### The pressure required for a chosen lattice parameter a in TiCo3Ru3Mo (P4mm)

We wish to determine the pressure for which TiCo3Ru3Mo (P4mm) has a lattice parameter a of 3.6742 Å, allowing a tolerance of 0.0010 Å. Each trial is a calculation with r2SCAN, carried out in VASP 6.6.1. Runs may be carried out at 0, 2, 4 and 6 GPa, and at no other settings.

At 0 GPa, the initial run gives 3.7003 Å.

We know from physics that pressure usually shortens the lattice parameters. With the present value too high, the appropriate next setting is 2 GPa, and the calculation there gives 3.6913 Å.

A straight line through the last two runs reaches the target at about 5.8 GPa. The nearest available setting is 6 GPa, which gives 3.6746 Å.

This agrees with the target within the tolerance, and the search concludes.